The question was which of 12 crystals of space group P4/mmm has a maximum zone-centre phonon frequency without LO shift of 554.39 cm⁻¹, within 20.00 cm⁻¹. The maximum zone-centre phonon frequency without LO shift had to be calculated with PBEsol in Quantum ESPRESSO for one candidate at a time.

The table below lists the mean nearest-neighbour distance of each candidate, as known from earlier calculations.

| candidate | mean nearest-neighbour distance (Å) |
|---|---|
| TiAl2Ru3 | 2.5947 |
| NiPt | 2.6025 |
| Al5Ni | 2.6400 |
| K2NbSbO6 | 2.1519 |
| TiTaNbAl5 | 2.7795 |
| BaHf2PbO6 | 2.2333 |
| ScGaN2 | 2.1792 |
| Mg2SO | 2.3799 |
| ZnNiPt2 | 2.6243 |
| FePd3 | 2.6341 |
| SrAuO2 | 2.2484 |
| Na2TaNbO6 | 2.1305 |

In earlier results for crystals of space group P4/mmm, the mean nearest-neighbour distances and maximum zone-centre phonon frequencies without LO shift mostly move in opposite directions, a larger mean nearest-neighbour distance going with a lower maximum zone-centre phonon frequency without LO shift. I used this when choosing among the candidates.

1. I began with TiTaNbAl5, whose maximum zone-centre phonon frequency without LO shift came out as 333.47 cm⁻¹.
2. That is too low, so I took a crystal with a smaller mean nearest-neighbour distance next: TiAl2Ru3, with a mean nearest-neighbour distance of 2.5947 Å. It gave 344.84 cm⁻¹.
3. To bring the value up, the next crystal needed a smaller mean nearest-neighbour distance. I took Mg2SO, with 2.3799 Å, and the result was 480.79 cm⁻¹.
4. A linear estimate from the last two results gives a mean nearest-neighbour distance of about 2.2636 Å. The closest remaining candidate is SrAuO2, with 2.2484 Å, which gave 560.84 cm⁻¹.

The search can stop here, as this crystal matches the target value, 554.39 cm⁻¹.